The task is to find, among 14 crystals of space group Cm, a crystal whose volume per atom is 13.06 Å³ to within 0.60 Å³. Each candidate is calculated in turn with PBEsol, using Quantum ESPRESSO 7.5. To guide the choice, the table below lists the mean atomic mass of each candidate, which is already known.

```
candidate      mean atomic mass (u)
AlGa3SbPN2                       52
In2Ag2Bi                        131
Sc5InN6                          35
Ga2SbAs2P                        74
Ga3InSb2AsP                      84
AlGaIn4As5P                      80
Al4GaIn2BN8                      33
Sn2Pb2SeS3                      103
TaWN2                            98
YScIn4N6                         56
Ta3Nb2C5                         79
ScIn3O6                          49
B4PN3                            15
MgHf2ZnAl8N12                    35
```

We can guide the search with a trend seen in earlier results for crystals of space group Cm: where the mean atomic mass is higher, the volume per atom is mostly larger as well. We begin the search with MgHf2ZnAl8N12, obtaining a volume per atom of 11.40 Å³. Since we are below the target, the next candidate should have a higher mean atomic mass. We choose ScIn3O6, whose mean atomic mass is 49 u, and get 12.76 Å³. This crystal is therefore the one we were looking for, and the search ends here.